## Crystals of space group P3m1: finding a crystal by its minimum direct gap

The question: which of 12 crystals of space group P3m1 has a minimum direct gap of 4.44 eV, within 0.20 eV? The minimum direct gap is calculated with PBE in SIESTA 5.4.2, for one candidate at a time.

Below is the formation energy for each candidate. These values come from earlier calculations.

\begin{tabular}{lr}
\hline
candidate & formation energy (eV/atom) \\
\hline
ZnCdSe2 & -0.6032 \\
Mg2Cd2HgTe5 & -0.5295 \\
ZnBe3Hg2Te6 & -0.1651 \\
Al2Ga3InN6 & -0.7748 \\
HgCdTe2 & -0.3162 \\
Y5GaN6 & -1.5146 \\
BaSrCaMgSn2O8 & -2.2176 \\
BaSrCaMgGe2O8 & -2.4615 \\
Ga2InN3 & -0.3319 \\
Mg2ZnCdO4 & -1.9145 \\
BaSrCaMgSi2O8 & -3.0254 \\
Mg3Zn2CdSe6 & -0.9501 \\
\hline
\end{tabular}

For crystals of space group P3m1, earlier results link formation energy and minimum direct gap. Where the formation energy is higher, the minimum direct gap is mostly smaller. That steers the search.

1. First up is Ga2InN3, with a result of 0.44 eV.
2. The result is below the target. We move to BaSrCaMgSi2O8, with a lower formation energy of -3.0254 eV/atom. Its result is 4.81 eV.
3. A straight line through the last two results puts the target at a formation energy of about -2.7973 eV/atom. Of the candidates left, BaSrCaMgGe2O8 comes nearest, at -2.4615 eV/atom, and it gave 3.61 eV.

After three runs, the search stops without finding the crystal. The results and the guiding rule point to a formation energy between -3.0254 eV/atom and -2.4615 eV/atom. No candidate left untried lies in that interval. The nearest was BaSrCaMgSi2O8, with 4.81 eV.